Calculations with rev-vdW-DF2 in CP2K locate the biaxial strain in the (110) plane that brings the volume per atom of AlGaCdS4 (I-4) to 22.08 Å³, within 0.04 Å³. The runs are restricted to -3, -2, -1 and 0 %.

Run one, at -3 %, gives 21.83 Å³.

The result is too low, and because stretching a crystal usually gives it more volume, the correction points toward -1 %. The run there gives 22.36 Å³.

A linear estimate places the target at about -2.1 %. The run at the nearest setting, -2 %, yields 22.09 Å³.

The target of 22.08 Å³ is thus met within the tolerance.